# Finding the thickness of a film with (0001) faces that gives Ga2Se3 (P6_122) the wanted band gap

The aim here is to find the thickness of a film with (0001) faces at which the band gap of Ga2Se3 (P6_122) reaches 2.070 eV, within 0.040 eV. The calculations use HSE06@PBE in GPAW. Before these calculations, the structures were relaxed with a different method, PBEsol. Calculations were possible only at 6.4, 9.6, 12.8 and 16 Å.

The search begins at 6.4 Å, with a result of 2.631 eV. With the first run at an extreme setting and its value too high, every remaining setting lies on one side of it. Of these, we take 9.6 Å next, and it gives 2.098 eV. The result is within the tolerance, so the search is complete after two runs in total.